## Finding the biaxial strain in the (0001) plane at which W2MoO9 (P-3m1) reaches a set density

For W2MoO9 (P-3m1), find the biaxial strain in the (0001) plane at which the density comes to 5.847 g/cm³ within 0.009 g/cm³. Each run is a calculation with PET-OMat-S in UPET. Only the following settings are available: 0, +1, +2 and +3 %.

Starting at 0 %, the result is 5.924 g/cm³. The value so far is too high. Since stretching a crystal usually lowers its density, the next setting is +1 %, which gives 5.869 g/cm³. The value moved toward the target without reaching it. Going further, to +3 %, gives 5.774 g/cm³. The target lies between the results at +1 % and +3 %, so +2 %, between the two, comes next and gives 5.822 g/cm³. Between the neighbouring settings +1 % and +2 % the result passes the target of 5.847 g/cm³, yet both miss the tolerance. So the search ends without a match. +1 % comes closest with 5.869 g/cm³, and a straight line between the two points gives about +1.5 % for the target.

The table below collects every run from the steps above, in the order they were carried out.

| strain (%) | density (g/cm³) |
|---|---|
| 0 | 5.924 |
| 1 | 5.869 |
| 3 | 5.774 |
| 2 | 5.822 |